Picking one crystal from crystals of three elements by its minimum direct gap

Among 10 crystals of three elements, one with a minimum direct gap of 0.711 eV, within 0.080 eV, is sought. Each candidate gets its own LDA calculation in GPAW 26.7.0.

Known mean nearest-neighbour distance of the candidates, taken from earlier calculations:

| candidate | mean nearest-neighbour distance (Å) |
|---|---|
| Si3SnC4 (P3m1) | 1.898 |
| GaPO4 (I-4) | 1.594 |
| CsLuS2 (R-3m) | 2.837 |
| MoPbO4 (I4_1/a) | 1.885 |
| ScInSe3 (P6_3/mmc) | 2.616 |
| LiGaBr4 (Cmmm) | 2.511 |
| CsPbI3 (cubic perovskite) | 3.319 |
| HfAlAu (half-Heusler) | 2.673 |
| BiSeI (Pnma) | 2.887 |
| AlGa3P4 (P-43m) | 2.351 |

Guide for the choice: in earlier results for crystals of three elements, mean nearest-neighbour distance and minimum direct gap mostly move in opposite directions, a larger mean nearest-neighbour distance with a smaller minimum direct gap. The first candidate is MoPbO4. Its minimum direct gap comes out as 2.577 eV. Since the value is too high, HfAlAu is tried next for its larger mean nearest-neighbour distance of 2.673 Å. It gives 0.661 eV. The search ends here, with this crystal as the answer.